**A search among crystals that contain boron for a given minimum optical phonon frequency: progress report**

This search covers 11 crystals that contain boron. The aim is a minimum optical phonon frequency of 234 cm⁻¹, with a tolerance of 8 cm⁻¹, and the minimum optical phonon frequency is computed with PET-MAD-S 1.6+D3(BJ) in UPET for one candidate at a time. For each candidate, the bulk modulus is known from previous calculations, as listed below.

| candidate | bulk modulus (GPa) |
|---|---|
| AlB5PN5 (Cm) | 79.22 |
| InBPN (P3m1) | 139.18 |
| B2PN (Pmc2_1) | 226.37 |
| GaCu2BSe4 (I-4) | 76.73 |
| ScB7N8 (Cm) | 149.77 |
| InB7N8 (Cm) | 73.05 |
| AlBPN (P3m1) | 164.38 |
| Al3GaB2N6 (P1) | 250.83 |
| B7Sb4P3 (R3m) | 133.21 |
| Al2In2BAs5 (Cm) | 70.22 |
| GaBAsN (P-6m2) | 73.83 |

We let earlier results guide the search. For crystals that contain boron, those with a higher bulk modulus have mostly shown a higher minimum optical phonon frequency.

For the first candidate, B7Sb4P3, the result is 60 cm⁻¹. This falls short of the target. A candidate with a higher bulk modulus is needed, and Al3GaB2N6, with a bulk modulus of 250.83 GPa, gives 236 cm⁻¹. This crystal is the one we were looking for, so the search stops here.